We want the volume per atom of HfTi2V2N5 (R3m) to be 9.509 Å³, give or take 0.020 Å³. The setting we change is the biaxial strain in the (0001) plane. Each run is a PBE calculation in VASP 6.6.1. Keep the available settings in mind. They are -1.6, -0.8, 0, +0.8 and +1.6 %, and nothing in between.

First run: at 0 %, we get 9.686 Å³. With the value too high, we look to what we know: stretching a crystal usually gives it more volume. This points to -0.8 %, which gives 9.596 Å³. Draw a straight line through the last two results. It hits the target near -1.57 %. We run at -1.6 %, the closest setting we have, and get 9.502 Å³. Good, that is within the tolerance. No more runs are needed.